Which biaxial strain in the (001) plane brings Sc4InN5 (C2/m) to the set volume per atom

The question is at which biaxial strain in the (001) plane the volume per atom of Sc4InN5 (C2/m) comes to 11.414 Å³, within 0.020 Å³. It is settled by PBEsol calculations run in Quantum ESPRESSO. We can run at -1, 0, +1 and +2 %, nothing in between.

The first run, at −1 %, gives 11.259 Å³. Current result too low, and stretching a crystal usually gives it more volume, so the search moves to +1 %. Result: 11.578 Å³. By a straight line through the last two points, the target lies at about 0.0 %. The run at 0 %, the closest setting available, gives 11.418 Å³. This is within the tolerance, so the search ends.